This section follows a search for the biaxial strain in the (001) plane that gives SiGeSnN4 (Pm) a band gap of 1.44 eV, within 0.01 eV, the band gap being calculated with PBE in VASP. The search is confined to the settings -2, -1, 0, +1 and +2 %, since these are the only ones at which a run can be made.

The first run, at 0 %, gives 1.50 eV. Being too high, this calls for a change of setting, but its direction cannot be told from one run. A second run at -2 % gives 1.55 eV. A linear estimate from the last two results places the target at about +2.4 %, so the next run is made at +2 %, the closest setting available, and gives 1.37 eV. Because the target lies between what 0 % and +2 % give, a run at the intermediate setting +1 % follows, with the result 1.44 eV. The result falls within the tolerance of the target, and the search is complete after four runs.